Which of 15 crystals that contain gallium reaches a band gap of 1.23 eV, within 0.10 eV? Candidates are calculated one after another with PBEsol in Quantum ESPRESSO 7.5. The candidates and their volumes per atom, from earlier calculations:

```
candidate           volume per atom (Å³)
Rb2GaAuCl6 (Fm-3m)                  25.3
Ga2AsN (R3m)                        16.7
GaIn3As4 (P3m1)                     26.8
Al3GaS6 (R-3)                       17.9
La2AlGaNi8 (P-6m2)                  14.4
AlGa2Cu3O6 (C2/m)                   10.6
Ga3BiSbP (P3m1)                     26.6
Ga5InN6 (P3m1)                      12.0
YAlGa2P4 (Pm)                       22.6
Al3GaB2N6 (P31m)                     8.9
Ga2InBP4 (Pm)                       18.9
AlGa2In3N6 (P31m)                   13.2
GaBSb2 (R3m)                        22.9
AlGaIn2Sb4 (R3m)                    31.6
GaAl3N4 (R-3m)                       8.6
```

Earlier results for crystals that contain gallium show that those with a larger volume per atom mostly have a smaller band gap. This guides the choice of the next candidate.

First run: La2AlGaNi8, giving 0.00 eV. The value is too low. Al3GaB2N6, whose volume per atom is smaller at 8.9 Å³, gives 3.83 eV. The value is too high. AlGa2In3N6, whose volume per atom is larger at 13.2 Å³, gives 0.56 eV. From a straight line through the last two points, the target lies at a volume per atom of roughly 12.3 Å³. Ga5InN6, with 12.0 Å³, comes closest and gives 0.80 eV. To raise the value, AlGa2Cu3O6 (volume per atom 10.6 Å³, so smaller) is tried: 1.28 eV. The result lies within the tolerance, so the search stops at this crystal.